Calculations with CHGNet 0.3.0 in the chgnet package were used to find the biaxial strain in the (001) plane that brought the mean nearest-neighbour distance of Ta2NbSi6 (C222) to 2.556 Å, within 0.002 Å. We could run the calculations at -3, -1.5, 0, +1.5 and +3 %, and at no other settings.

The first run, at -3 %, gave 2.603 Å. The result of the first run, made at an end of the range of settings, was too high. That left only the settings on one side. 0 % was tried next and gave 2.583 Å. A straight line through the last two runs reached the target at about +4.1 %. The nearest available setting was +3 %, which gave 2.557 Å. The search ended here, since the result was inside the tolerance. Total: three runs.